Calculations with PBEsol in the unnamed code serve to find the pressure that brings the lattice parameter a of KPrH2 (P-3m1) to 3.3674 Å, to within 0.0080 Å. Calculations are available only at 0, 1.5, 3 and 4.5 GPa, so the answer must be chosen from these settings.

In the first run, at 0 GPa, the value obtained is 3.4293 Å. The value so far is too high. Since pressure usually shortens the lattice parameters, the next run uses 1.5 GPa, which gives 3.3618 Å. The result is within the tolerance, which ends the search after two runs. Interpolating between the calculated settings, 3.3674 Å itself corresponds to roughly 1.38 GPa.